### Search among crystals that contain gold for a given elastic constant C13

Which of 11 crystals that contain gold has an elastic constant C13 of 82.21 GPa within 3.00 GPa is determined by PET-MAD-S 1.6 calculations in UPET, one candidate at a time. Earlier calculations give the formation energy of each candidate, listed below.

| candidate | formation energy (eV/atom) |
|---|---|
| Cs2AuSbI6 (P4/mmm) | −1.01 |
| Li4InAuSn2 (R-3m) | −0.39 |
| K2NaAu3Sb2 (R-3m) | −0.46 |
| Ag2Au2PdSb (P-4m2) | 0.15 |
| Nb2CuAuSi4 (P-4m2) | −0.36 |
| AlAuN2 (R3m) | 0.15 |
| Cu2AuAsTe4 (P-42m) | −0.02 |
| Ti2CuAuSi4 (P-4m2) | −0.37 |
| InAu3Bi4 (P-3m1) | 0.00 |
| In3Au7Sn2Bi3 (P3m1) | −0.04 |
| Cu9Au2Pt (P-3m1) | −0.08 |

For crystals that contain gold, earlier results show formation energies and elastic constants C13 rising together in most cases, and the choice of candidates follows this. The elastic constant C13 of AlAuN2, the first candidate, comes out as 106.79 GPa. Since the value exceeds the target, Cu9Au2Pt follows, with a lower formation energy (−0.08 eV/atom) and a result of 83.20 GPa. This lies within tolerance, so this crystal is the one sought.